Matching a wanted volume per atom within crystals of space group R-3m

Target: a volume per atom of 15.85 Å³ within 0.50 Å³, among 8 crystals of space group R-3m. Each candidate is calculated in turn with PBE in VASP.

Known mean atomic mass of the candidates:

| candidate | mean atomic mass (u) |
|---|---|
| Ge2P | 58.74 |
| Mg2ZnS3 | 35.03 |
| H3C2 | 5.41 |
| MgCdSe2 | 73.66 |
| AgSi | 67.98 |
| Ta2C3 | 79.59 |
| Al3O4 | 20.71 |
| Si2BiTe5 | 112.89 |

For crystals of space group R-3m, earlier results link a higher mean atomic mass mostly to a larger volume per atom. The search uses this to choose candidates.

First candidate: H3C2, giving 6.47 Å³.

Since the value is too low, the search moves to a higher mean atomic mass: Mg2ZnS3 (35.03 u), giving 24.22 Å³.

A linear estimate from the last two results places the target near a mean atomic mass of 21.06 u. The closest remaining candidate is Al3O4, at 20.71 u, giving 10.99 Å³.

Search ended without a match after three runs. From the results and the search rule, the wanted crystal should have a mean atomic mass between 20.71 u and 35.03 u, but no untried candidate falls in that range. Closest result: Al3O4, at 10.99 Å³.